Target lattice parameter a for LiCuCl2 (R-3m): search over pressure

At which pressure does the lattice parameter a of LiCuCl2 (R-3m) come to 3.6276 Å, within 0.0100 Å? Calculations with r2SCAN in the unnamed code are used to answer this. Runs can be performed at 0, 3, 6, 9 and 12 GPa, and at no other setting.

The search starts at 9 GPa, with a result of 3.4661 Å. It is known that pressure usually shortens the lattice parameters. As the value was too low, the search moved to 3 GPa, and the result was 3.5623 Å. A straight line through the last two runs reaches the target at about −1.1 GPa. The nearest available setting is 0 GPa, which gives 3.6283 Å. The result agrees with the target of 3.6276 Å within the tolerance, so no further runs were made.